We have 11 crystals that contain hafnium and want the one whose formation energy is -1.17 eV/atom, give or take 0.10 eV/atom. Each candidate is calculated separately with HSE06 in VASP.

For each candidate, the volume per atom is known from earlier work. The table lists them.

```
candidate,structure,volume per atom (Å³)
HfGeO4,I4_1/amd,11.47
Ca2HfO4,I4/mmm,14.06
BaHfN2,P4/nmm,17.72
CaHfN2,P4/nmm,15.61
Sr2ZrHfO6,I4/m,13.71
HfPbN2,P4/nmm,15.94
Sr2HfSe4,I4/mmm,29.30
HfCd2Cu4SnS8,Amm2,21.49
Ba2HfTiO6,P4/mmm,13.51
Ca2HfTiO6,P4/mmm,12.47
HfO2,P2_1/c,11.35
```

What helps in picking candidates is that, for crystals that contain hafnium, earlier results mostly pair a larger volume per atom with a higher formation energy.

Starting with HfO2, the result is -3.76 eV/atom.

That is too low, so the next candidate should have a larger volume per atom: BaHfN2, with 17.72 Å³. It gives -1.49 eV/atom.

The result is below the target, so I moved to a crystal with a larger volume per atom, namely HfCd2Cu4SnS8 (21.49 Å³). That gives -0.71 eV/atom.

Here is where things stand after three runs: no match. The rule we searched by, together with what the runs gave, puts the volume per atom of the wanted crystal somewhere from 17.72 Å³ to 21.49 Å³. None of the remaining untried candidates sits in that range. Of everything computed, BaHfN2 came nearest, with -1.49 eV/atom.